Which of 10 crystals of two elements reaches a density of 5.2 g/cm³, within 0.3 g/cm³? To answer this, the density is calculated with PBEsol in the unnamed plane-wave code, one candidate after another. The search can draw on the mean atomic mass, known for every candidate and set out in the table below.

| candidate | structure | mean atomic mass (u) |
|---|---|---|
| GeF4 | I-43m | 29.72 |
| Co3W | P6_3/mmc | 90.16 |
| Zr2N | P1 | 65.48 |
| AlNi | rock salt | 42.84 |
| Ta3N | P-3m1 | 139.21 |
| WGe2 | Fm-3m | 109.70 |
| CoH | rock salt | 29.97 |
| BaTe | Pmm2 | 132.47 |
| GaSb | I-4m2 | 95.74 |
| Ti3Si | P6_3/mmc | 42.92 |

Previous results for crystals of two elements suggest a common trend: where the mean atomic mass is higher, the density is mostly higher as well, and the search draws on this.

The first candidate is BaTe, and its density is calculated to be 6.1 g/cm³.

The result is too high, so a candidate with a lower mean atomic mass is needed, and WGe2, at 109.70 u, gives 9.9 g/cm³.

Contrary to what the rule of thumb suggests, the value for WGe2 lies further from the target, and the mean atomic mass clearly does not account for everything. The search proceeds nonetheless. Because the value exceeds the target, Zr2N is tried next, since its mean atomic mass of 65.48 u is lower. It returns 6.9 g/cm³.

A straight line through the last two results puts the target at a mean atomic mass of about 40.42 u. Among the remaining candidates, AlNi comes nearest, with 42.84 u, and it gives 5.1 g/cm³.

With this result, the crystal in question is identified as the one that was sought, after four runs in total.